### Search for the pressure that gives TiRu (CsCl type) a target melting point

At which pressure does TiRu (CsCl type) have a melting point of 2641 K? A deviation of up to 20 K is accepted. The search uses PBEsol calculations run in VASP. Melting was simulated with a machine-learned potential, and the result corrected to PBEsol. Only the settings 0, 1.5, 3, 4.5 and 6 GPa are available for runs.

The first setting is 0 GPa. It yields 2478 K. Run 1 used the outermost setting. The value was below the target. Settings past this end do not exist. The search therefore continues inward with 3 GPa. This run gives 2608 K. Moving on in the same direction, the next run is at 6 GPa. The result is 2714 K. Drawing a straight line through the last two runs puts the target at about 3.9 GPa. The run is made at 4.5 GPa, as close as possible. It gives 2688 K. The settings 3 GPa and 4.5 GPa are neighbours in the range. The target of 2641 K lies between their results. Neither result is within the tolerance. The closer one is 3 GPa, with 2608 K. A straight line between the two results reaches the target at about 3.6 GPa.